The aim is to find the share of In replaced by Y that gives AlGa3In4N8 (Pm) a lattice parameter b of 3.366 Å, to within 0.007 Å. Runs with PET-MAD-S 1.6+D3(BJ) in UPET 0.3.1 settle the question. Runs are available only at the following settings: 0, 25, 50, 75 and 100 %.

The first run, at 75 %, gives 3.448 Å.

That is too high. One run does not show which way to go, so a second run follows at 50 %. It gives 3.399 Å.

A linear estimate from the last two runs points to about 33 %. The run is made at 25 %, the nearest available setting, and yields 3.365 Å.

That is within the tolerance of the target, so the search ends after three runs in total.